### A search among crystals of space group I-4 for a given lattice parameter a

Which of 12 crystals of space group I-4 has a lattice parameter a of 5.353 Å, within 0.050 Å? To find out, we calculate the lattice parameter a for one candidate after another with SG4 in VASP.

We already have the mean atomic mass for all candidates, and it is listed here.

| candidate | mean atomic mass (u) |
|---|---|
| LiAl2AgTe4 | 84.90 |
| Cu2ZnSnS4 | 54.93 |
| Al2InAgTe4 | 98.38 |
| NaAl2AgTe4 | 86.90 |
| InCu2BSe4 | 71.08 |
| ZnCu2GeSe4 | 72.62 |
| Cu2ZnSnSe4 | 78.38 |
| MgCu2GeSe4 | 67.49 |
| CdCu2GeSe4 | 78.50 |
| CuAgHgSnSe4 | 100.83 |
| Al2CuAgTe4 | 91.97 |
| TlCu2BSe4 | 82.27 |

Among crystals of space group I-4, a higher mean atomic mass has mostly gone together with a larger lattice parameter a in earlier results. We use this to choose the next candidate.

1. The search begins with MgCu2GeSe4, at 5.602 Å.
2. Because the result is too high, we choose Cu2ZnSnS4 next, whose mean atomic mass of 54.93 u is lower. Its value is 5.369 Å.

This crystal meets the tolerance, and the search closes after two runs.